The task is to pick out, from 9 crystals of three elements, one with a longitudinal speed of sound of 5.8 km/s within 0.2 km/s. The candidates are calculated singly with PET-MAD-S 1.6 in UPET. We already have the volume per atom for all candidates from earlier work, as follows.

```
candidate	structure	volume per atom (Å³)
In5Sb4As	R3m	33.588
ZrCdN2	P3m1	13.864
Cr2CO	P-6m2	8.363
TaCu3S4	I-42m	18.639
Sc7InN8	Cmmm	11.437
In2AsP	Pm	27.028
CdAg2Au	P-3m1	18.152
GeSn4C3	Amm2	18.905
Hf3Ge3N8	Imm2	11.809
```

In earlier results for crystals of three elements, those with a larger volume per atom have tended to show a lower longitudinal speed of sound, and we use that to choose the next candidate. The first candidate is GeSn4C3, and it gives 4.9 km/s. To bring the value up to the target, we chose a crystal with a smaller volume per atom, namely CdAg2Au at 18.152 Å³. The result is 3.2 km/s. The result for CdAg2Au moved away from the target, against the rule of thumb, so the volume per atom is not all that matters. We carry on with the search. To bring the value up to the target, we chose a crystal with a smaller volume per atom, namely Cr2CO at 8.363 Å³. The result is 8.9 km/s. The straight line through the last two results reaches the target at a volume per atom of about 13.687 Å³, so ZrCdN2, with 13.864 Å³, is next. It comes out at 5.8 km/s. This crystal meets the target of 5.8 km/s, which completes the search.